The target is an electron affinity of 4.183 eV, within 0.030 eV, and the candidates are 15 films that contain antimony. Calculations with r2SCAN in GPAW are run for one of them at a time. Earlier calculations give the band gap of each candidate, as listed below.

\begin{tabular}{lrrr}
\hline
candidate & crystal structure & film & band gap (eV) \\
\hline
NaSbO3(100) & Pnma & 11.0 Å & 1.54 \\
AlIn2Sb3(100) & I-4m2 & 4.6 Å & 1.34 \\
Na3Sb(0001) & P6\_3/mmc & 19.1 Å & 1.01 \\
TiCoSb(110) & half-Heusler & 6.2 Å & 0.16 \\
Ga2SbAs(11-20) & P3m1 & 4.2 Å & 1.80 \\
Al2InSbAs2(100) & Imm2 & 8.4 Å & 1.17 \\
Al3SbPN(010) & Cm & 7.3 Å & 1.44 \\
In3SbP2(010) & Imm2 & 6.4 Å & 0.32 \\
In2SbAs(11-20) & P3m1 & 8.9 Å & 1.24 \\
Al3Ga2Sb5(100) & Imm2 & 8.7 Å & 0.99 \\
Al4InSb4P(100) & I-4 & 19.2 Å & 0.82 \\
GaIn2SbAs2(100) & Imm2 & 8.6 Å & 1.27 \\
Al2SbAs(11-20) & R3m & 4.2 Å & 2.04 \\
Ga2In2SbAs3(010) & Cm & 10.6 Å & 0.90 \\
AlInSbP(11-20) & R3m & 8.5 Å & 1.40 \\
\hline
\end{tabular}

For films that contain antimony, earlier results suggest that where the band gap is larger, the electron affinity is mostly smaller. That points us toward the next candidate.

Our first choice is Na3Sb(0001). The result is 1.871 eV. Since the value is too low, we pick a candidate with a smaller band gap. That is TiCoSb(110), at 0.16 eV, which yields 4.185 eV. That matches the target of 4.183 eV, so this crystal is the one sought.